We want the biaxial strain in the (110) plane that brings the mean nearest-neighbour distance of Si3Ge (P-4m2) to 2.3742 Å, with a tolerance of 0.0020 Å. To find it, we run calculations with r2SCAN in GPAW 26.7.0 at several settings. For this exercise, a calculation can be done at 0, +1.2, +2.4 and +3.6 %, but not in between or beyond these values.

We start at +2.4 %. The result is 2.3989 Å.

The current value is too high, and stretching a crystal usually moves its atoms apart. Both together point to 0 % as the next setting. Running it gives 2.3745 Å. The result falls within the tolerance, so the search is finished after two runs.